## Elastic constant C11 among crystals of space group R3m that contain nitrogen

Among 12 crystals of space group R3m that contain nitrogen, which one has an elastic constant C11 of 435 GPa, within 10 GPa? Calculations with PET-OMAD-S in UPET check one candidate at a time.

Each candidate has a known formation energy from earlier calculations. See the table.

```json
[
  {"candidate": "In5As2P2N", "formation energy (eV/atom)": -0.04},
  {"candidate": "BaSrIN", "formation energy (eV/atom)": -1.19},
  {"candidate": "Al2GaInBN5", "formation energy (eV/atom)": -0.68},
  {"candidate": "TiNbN2", "formation energy (eV/atom)": -1.24},
  {"candidate": "Zr2HfNb2N5", "formation energy (eV/atom)": -1.65},
  {"candidate": "Zr2Nb2VN5", "formation energy (eV/atom)": -1.47},
  {"candidate": "AlIn4As3N2", "formation energy (eV/atom)": 0.06},
  {"candidate": "Ga3In2N5", "formation energy (eV/atom)": -0.30},
  {"candidate": "YSc3In3N7", "formation energy (eV/atom)": -1.07},
  {"candidate": "MgGeN2", "formation energy (eV/atom)": -0.49},
  {"candidate": "AlInB2N4", "formation energy (eV/atom)": -0.49},
  {"candidate": "InBPN", "formation energy (eV/atom)": -0.22}
]
```

The rule for crystals of space group R3m that contain nitrogen is simple. A higher formation energy mostly comes with a lower elastic constant C11. So formation energy guides the search.

The first candidate is Ga3In2N5. Its elastic constant C11 comes out as 261 GPa. Below the target. The next candidate, YSc3In3N7, has a lower formation energy of -1.07 eV/atom. It gives 345 GPa. The result is below the target. We pick a crystal with a lower formation energy. This is Zr2Nb2VN5, at -1.47 eV/atom. It gives 403 GPa. This is too low, so we need a lower formation energy. Zr2HfNb2N5 has -1.65 eV/atom. Its result is 428 GPa. This is the crystal we were looking for.